The in-plane stress of Au (fcc) should come to −1.751 GPa, within 0.200 GPa. I searched for the biaxial strain in the (110) plane that does this, using PBE in ABINIT 10.8.3. We can only run it at -2.4, -1.2, +1.2 and +2.4 %.

I started at −1.2 %. That gave −1.014 GPa. So far the value is too high. Since more stretching needs more tensile stress, the next setting should be −2.4 %. It gives −2.182 GPa. Neither −2.4 % nor −1.2 % is within the tolerance, though −1.751 GPa lies between their results. They are neighbours, so nothing is left to try. The nearer one is −2.4 %, at −2.182 GPa. A linear estimate gives about −2.0 %.